**Finding the biaxial strain in the (100) plane at which NiB (Cmcm) reaches the wanted volume per atom**

The question was what biaxial strain in the (100) plane brings the volume per atom of NiB (Cmcm) to 7.57 Å³, give or take 0.01 Å³. I searched for the answer with AM05 in VASP 6.6.1. Runs are possible only at -3.6, -2.4, -1.2 and 0 %.

I started at -1.2 % and got 7.74 Å³. The value so far was too high. Since stretching a crystal usually gives it more volume, I knew which side to go to, and the next run at -2.4 % gave 7.65 Å³. Following a straight line through the last two results, I expected the target near -3.5 %. So I tried -3.6 %, the nearest setting, and got 7.57 Å³. This is close enough to 7.57 Å³, and the search ended with that run.